Which of 15 crystals that contain tin has a band gap of 0.76 eV, within 0.10 eV? We calculate the band gap with HSE06 in VASP, one candidate after another. The calculations start from crystal structures relaxed with r2SCAN+rVV10.

The table below lists the known mean atomic mass of every candidate.

```
candidate,structure,mean atomic mass (u)
Sn2SeS,Pmn2_1,87.1
SnPb3O6,R3,83.6
GeSnSe2,P2_1/m,87.3
Ca2GeSnF8,P4mm,35.3
Ge3SnO6,R3,43.3
TiSn2Se4S2,P-3m1,73.9
Sn2SeS,Pmc2_1,87.1
MoSn2Se3S3,Cm,74.1
Sn2O3,R-3,57.1
SnPbO2,Pma2,89.5
Sn8Te3Se4S,Pm,105.0
SnS,zinc blende,75.4
GeSnO2,P4/nmm,55.8
SnSb2Te2Se2,R3m,110.8
Sn2TeSe,Pmn2_1,111.0
```

Earlier results establish a rule that holds for crystals that contain tin: as the mean atomic mass rises, the band gap mostly falls. This rule steers the search.

The search starts at Sn2O3, whose band gap is 3.17 eV. This is too high, so we turn to a crystal with a higher mean atomic mass: SnPbO2, with 89.5 u, which gives 2.21 eV. To bring the result down, we take a crystal with a higher mean atomic mass, namely Sn2TeSe at 111.0 u. Its result is 0.79 eV. The result matches the target within the tolerance, which identifies this crystal as the one sought.